The task was to find the pressure that brought the lattice parameter c of SrCaTiSnO6 (Pmmm) to 5.516 Å, within 0.004 Å. Each run was a rigid-ion Morse calculation done in LAMMPS 22 Jul 2025. We could only run calculations at 0, 2.5, 5, 7.5 and 10 GPa, so we limited the search to these settings.

Our first run was at 0 GPa. It gave 5.601 Å.
We were too high at this stage. Since pressure usually shortens the lattice parameters, we moved to 5 GPa, on the side that should correct this. That run gave 5.549 Å.
We drew a straight line through the last two results. It crossed the target at about 8.2 GPa, so we ran the nearest available setting, 7.5 GPa, and got 5.526 Å.
That step was in the right direction but too short, so we continued to 10 GPa. It gave 5.504 Å.
Neither 7.5 GPa nor 10 GPa gave a result within the tolerance, although the target of 5.516 Å fell between them, and no setting lay between these two. The best we could do was 7.5 GPa, at 5.526 Å. Drawing a straight line between the two results, we estimated that the target would be reached at about 8.6 GPa.